Aim of this experiment: find, among 10 crystals of space group Cmmm, one with a formation energy of −2.1504 eV/atom (tolerance 0.0800 eV/atom). Method: SevenNet-0 in SevenNet, one candidate after the other.

Previous calculations provide the mean nearest-neighbour distance of all candidates, and we summarise them in the table that follows.

| candidate | mean nearest-neighbour distance (Å) |
|---|---|
| La2Sc4GaInN8 | 2.2490 |
| GaFeCo2 | 2.4646 |
| Ta2O5 | 1.9495 |
| Fe2Ni9Pt | 2.4635 |
| V5Ir | 2.5565 |
| VW | 2.6420 |
| Ge3SnS4 | 2.7296 |
| Co3PtSi8 | 2.3143 |
| VAlS4 | 2.3314 |
| GeSnTe2O2 | 2.4103 |

For crystals of space group Cmmm, earlier results indicate that the formation energy is mostly higher when the mean nearest-neighbour distance is larger. The next candidate is chosen with this in mind.

For Co3PtSi8, the first candidate, the formation energy is −0.4692 eV/atom.

Since we are above the target, we move to a smaller mean nearest-neighbour distance. Ta2O5, at 1.9495 Å, gives −2.8875 eV/atom.

We are below the target and go to a larger mean nearest-neighbour distance: the calculation for La2Sc4GaInN8, with a mean nearest-neighbour distance of 2.2490 Å, yields −1.1690 eV/atom.

After three runs, the search comes to an end without finding the crystal. With a target of −2.1504 eV/atom, the results and the guiding rule narrow the mean nearest-neighbour distance to the range from 1.9495 Å to 2.2490 Å. None of the candidates not yet computed lies inside it. The result closest to the target was that of Ta2O5, at −2.8875 eV/atom.